Target: a band gap of 2.150 eV for PbSbAsO6 (P312), within 0.030 eV. Setting varied: biaxial strain in the (0001) plane. Method: PBE in VASP. Only the settings -1, 0, +1 and +2 % can be used here, so any value in between has to be judged from these runs.

Starting at +1 %, we obtain 1.787 eV. Too low. One run is not enough to know which way to go, so the next run is at 0 %. It gives 1.963 eV. The last two runs suggest, by a straight line, a setting of about -1.1 %. At -1 %, the closest available, the result is 2.136 eV. This is acceptably close to the target of 2.150 eV, so the search is complete.